One of 12 crystals that contain lead is to be identified whose band gap comes to 2.201 eV, within 0.100 eV. The candidates are calculated in turn with r2SCAN+rVV10 in VASP. From earlier calculations, the formation energy of the candidates is as follows.

```json
[
  {"candidate": "Mn3Pb", "structure": "Cu3Au type", "formation energy (eV/atom)": 0.19},
  {"candidate": "SnPb3O6", "structure": "R3", "formation energy (eV/atom)": -1.42},
  {"candidate": "Pb4TeSe3", "structure": "P4mm", "formation energy (eV/atom)": -0.62},
  {"candidate": "Zr3Ge2Pb3C4", "structure": "P3m1", "formation energy (eV/atom)": 0.44},
  {"candidate": "HfTiPb2O6", "structure": "P4/mmm", "formation energy (eV/atom)": -2.76},
  {"candidate": "Si4Ge2PbC3", "structure": "Imm2", "formation energy (eV/atom)": 0.25},
  {"candidate": "Ge2Sn3Pb3C4", "structure": "P3m1", "formation energy (eV/atom)": 0.93},
  {"candidate": "Pb3SeO6", "structure": "Cmcm", "formation energy (eV/atom)": -1.15},
  {"candidate": "PbSnS3", "structure": "R3m", "formation energy (eV/atom)": -0.54},
  {"candidate": "TiSnPb2O6", "structure": "Fm-3m", "formation energy (eV/atom)": -2.19},
  {"candidate": "TiSnPb2O6", "structure": "P4/mmm", "formation energy (eV/atom)": -2.18},
  {"candidate": "Ba2TiPbO6", "structure": "P4mm", "formation energy (eV/atom)": -2.77}
]
```

In earlier results for crystals that contain lead, the formation energy and the band gap mostly move in opposite directions, a higher formation energy corresponding to a smaller band gap. This trend directs the search.

Starting with Si4Ge2PbC3, one obtains 0.000 eV. Being below the target, the result points to a crystal with a lower formation energy. For TiSnPb2O6 (Fm-3m), with -2.19 eV/atom, the calculation gives 3.094 eV. A linear estimate from the last two results puts the target near a formation energy of -1.49 eV/atom. The closest remaining candidate is SnPb3O6, with -1.42 eV/atom, which yields 2.153 eV. The crystal sought has thereby been found, after three runs in total.